**Which value of the pressure gives Ag2SnPbO4 (P-6m2) the required density**

Here is a search problem. For Ag2SnPbO4 (P-6m2), at which pressure does the density come to 8.197 g/cm³ within 0.040 g/cm³? The runs use PET-OMAD-S in UPET. The available settings are limited to 0, 3, 6, 9 and 12 GPa.

Our first try is at 0 GPa, and it comes out at 7.636 g/cm³.

The value so far is too low. Since pressure raises the density, the next setting should be 3 GPa. It gives 7.871 g/cm³.

The last two runs define a straight line that meets the target at around 7.2 GPa. At 6 GPa, the closest setting, we get 8.080 g/cm³.

From the last two results, a straight line suggests about 7.7 GPa. So we try 9 GPa, the nearest available setting. The result is 8.266 g/cm³.

Neither 6 GPa nor 9 GPa gives a result within the tolerance, although the target of 8.197 g/cm³ lies between them and they are neighbouring settings. The nearer one is 9 GPa, at 8.266 g/cm³. If we join the two results with a straight line, the target is reached at about 7.9 GPa.